**GaIn3O6 (R3): finding the biaxial strain in the (0001) plane that gives a target density**

We sought the biaxial strain in the (0001) plane at which the density of GaIn3O6 (R3) reaches 7.124 g/cm³, within 0.010 g/cm³. The density was calculated with PBEsol in VASP. Only -3, -2, -1 and 0 % are available as settings for the runs.

We started at 0 %. This gives 7.093 g/cm³. It is known that stretching a crystal usually lowers its density. The result so far was too low, so the next setting was -2 %. This gave 7.236 g/cm³. The target lies between the results at -2 % and 0 %. The next run is at -1 %, between the two. It gives 7.164 g/cm³. Neither -1 % nor 0 % gives a result within the tolerance, although the two settings are neighbours and the target of 7.124 g/cm³ lies between their results. The best result is 7.093 g/cm³, for 0 %. A straight line through both results reaches the target at roughly -0.4 %.